You wanted to know at which biaxial strain in the (111) plane GaP (zinc blende) has a mean nearest-neighbour distance of 2.3843 Å, to within 0.0004 Å. I ran PBE in VASP 6.6.1 at several settings to find out. The setup allows runs at -0.8, 0, +0.8 and +1.6 %, but not at any other setting.

First I tried 0 % and got 2.3832 Å. With the current value too low, and given that stretching a crystal usually moves its atoms apart, the sensible next step was +1.6 %. It produced 2.3853 Å. Drawing a straight line through the last two results puts the target near +0.84 %, so I went to the closest setting, +0.8 %, and got 2.3844 Å. With that, the target of 2.3843 Å is met within the tolerance, and the search is done.

All of the runs above are collected here in the order I ran them.

```
strain (%)  mean nearest-neighbour distance (Å)
0                                        2.3832
1.6                                      2.3853
0.8                                      2.3844
```